Using the unnamed code with PBE+D3(BJ), 12 crystals of space group P-3m1 are screened one at a time for an elastic constant C12 of 17.2 GPa, within 0.8 GPa.

Earlier calculations give the mean nearest-neighbour distance for every candidate, as listed below.

\begin{tabular}{lr}
\hline
candidate & mean nearest-neighbour distance (Å) \\
\hline
V2Se3S & 2.43 \\
TaSnSe4 & 2.66 \\
HfSn3Se8 & 2.70 \\
Zr3HfSe8 & 2.68 \\
VSnSe4 & 2.61 \\
PtSnS4 & 2.49 \\
HfSnSe4 & 2.70 \\
HfTiTe4 & 2.81 \\
ZrSnS4 & 2.57 \\
ZrTiS4 & 2.49 \\
Hf3SnSe8 & 2.68 \\
Nb2SnS6 & 2.50 \\
\hline
\end{tabular}

Within crystals of space group P-3m1, the mean nearest-neighbour distance and the elastic constant C12 have tended to move in opposite directions: those with a larger mean nearest-neighbour distance mostly have a lower elastic constant C12. This informs the choice.

Starting with Hf3SnSe8 gives an elastic constant C12 of 27.6 GPa. Too high. Moving to a larger mean nearest-neighbour distance, the next candidate is HfTiTe4 (2.81 Å), which gives 16.8 GPa. This is the crystal the search was looking for, so it ends here.